## Tuning the volume per atom of TiO2 (P4_2/mnm) through the biaxial strain in the (001) plane

At which biaxial strain in the (001) plane does the volume per atom of TiO2 (P4_2/mnm) reach 10.791 Å³, within 0.020 Å³? Calculations with PBE in VASP 6.6.1 should answer this. Calculations can be done at -1.5, -0.75, 0, +0.75 and +1.5 % and at no other setting.

The search begins at 0 %, with a result of 10.679 Å³. The value so far is too low. Since stretching a crystal usually gives it more volume, the next setting to try is +0.75 %. It gives 10.792 Å³. Close enough to the target of 10.791 Å³. The search ends after two runs.